Calculations with SevenNet-0 in SevenNet were used to find, among 11 crystals that contain titanium, one whose formation energy is -1.54 eV/atom, within 0.10 eV/atom. One candidate was calculated at a time.

Below, each candidate is given with its mean atomic mass, which was known in advance.

```
candidate,mean atomic mass (u)
TiMo7 (P2/m),89.94
ZrHfTiMoSi8 (P2),53.18
MgTiO3 (Pnma),24.03
Ti2Ta2Co5Ni (P4/mmm),81.10
BaSrHfTiO6 (Pmmm),54.73
TiNb2Al5Co4 (Pm),50.36
TiSn2BiO6 (Fm-3m),59.03
Ti2TaCo8W (R3m),77.67
LiTi2BiO6 (Pmm2),40.76
Sr2TiNbSe6 (P4/mmm),78.98
TiTaCN (R3m),63.71
```

In the search, use was made of earlier results for crystals that contain titanium, which show that a higher formation energy is mostly found together with a higher mean atomic mass.

The search was started with Sr2TiNbSe6, which gave -1.21 eV/atom. To bring the result down, TiTaCN was taken next, as its mean atomic mass of 63.71 u is lower. It gave -1.16 eV/atom. Against the rule of thumb, TiTaCN took the result further from the target. Evidently the mean atomic mass is not the only thing that matters, and the search went on. To bring the result down, TiSn2BiO6 was taken next, as its mean atomic mass of 59.03 u is lower. It gave -1.49 eV/atom. The tolerance is met, so this is the crystal that was being looked for.